We have 10 crystals that contain copper. We want one whose formation energy is -0.180 eV/atom, give or take 0.010 eV/atom. Candidates are calculated one by one with PBE in GPAW 26.7.0. The known values of mean atomic mass for the candidates are as follows.

```
candidate    structure  mean atomic mass (u)
Cu3PS4          Pmn2_1                    44
Na6CuAgO4          R-3                    31
NiCuRh            P3m1                    75
Li2CuSn        Heusler                    49
LiCu5           P6/mmm                    54
InCu4Au3Sn4       P4mm                   120
Cu2AuPdSn2        Cmmm                   111
Al4Cu11Ag        P-4m2                    57
Ni3Cu2AgSn2       Pmm2                    81
CuSbTe2           R-3m                   110
```

In crystals that contain copper, mean atomic mass and formation energy mostly move together. Those with a higher mean atomic mass tend to have a higher formation energy. We choose with this in mind.

We begin with Na6CuAgO4. It gives -1.007 eV/atom.

This is below the target. Next comes Cu2AuPdSn2, whose mean atomic mass is higher: 111 u. It gives -0.179 eV/atom.

This crystal meets the target of -0.180 eV/atom. The search is complete.